## Locating a target shear modulus among crystals of space group Pm-3m that contain silicon

To identify which of 13 crystals of space group Pm-3m that contain silicon reaches a shear modulus of 67.8 GPa, within 2.0 GPa, the candidates are calculated in turn with PBEsol in VASP. Values of the formation energy, obtained in earlier calculations, are given for each candidate in the following table.

\begin{tabular}{lr}
\hline
candidate & formation energy (eV/atom) \\
\hline
Ti3CoSi8 & -0.1958 \\
Mg8Si3Ge & -0.1901 \\
Co3NiSi8 & -0.5758 \\
Sr3SiO & -1.3736 \\
Mg8SiGe3 & -0.2539 \\
Ca3SiO & -1.5604 \\
Hf3SiN4 & -1.3763 \\
Mg8Si3Pb & -0.1224 \\
Mg8SiPb3 & -0.0904 \\
Mg8Si3Sn & -0.1589 \\
NiRu3Si8 & -0.3780 \\
Mg8SiSn3 & -0.1893 \\
NiIr3Si8 & -0.5590 \\
\hline
\end{tabular}

Earlier results for crystals of space group Pm-3m that contain silicon show that a higher formation energy mostly goes with a lower shear modulus. This is used to guide the choice.

A shear modulus of 121.4 GPa is obtained for the first candidate, Hf3SiN4.

Since the target has been exceeded, Mg8SiGe3 is chosen for its higher formation energy of -0.2539 eV/atom, and it gives 43.2 GPa.

From a linear estimate through the last two results, the target corresponds to a formation energy of about -0.6070 eV/atom. The closest remaining candidate is Co3NiSi8, with -0.5758 eV/atom, which yields 78.5 GPa.

Linear estimation from the last two results gives a formation energy of about -0.4782 eV/atom. The nearest remaining candidate, NiIr3Si8 (-0.5590 eV/atom), is calculated and gives 47.4 GPa.

The search was stopped after four runs. A formation energy between -0.5758 eV/atom and -0.5590 eV/atom is indicated for the wanted crystal, but none of the remaining candidates lies in that interval. The nearest value, 78.5 GPa, was found for Co3NiSi8.